We run GPAW with LDA on BN (P6_3/mmc) and change the strain along [11-20] under uniaxial stress until the uniaxial stress lands on -13.8 GPa, within 1.0 GPa. The runs are limited to -1.6, -0.8, +0.8 and +1.6 %, and nothing in between.

Our first try is at +0.8 %, and it comes out at 6.8 GPa.

Right now we are too high. Here the physics helps: more stretching needs more tensile stress. That points us to -0.8 %, which gives -7.1 GPa.

A straight line through the last two runs hits the target at about -1.57 %. The nearest setting we can use is -1.6 %, and it gives -14.4 GPa.

We now hit -13.8 GPa within the tolerance, which finishes the search after three runs.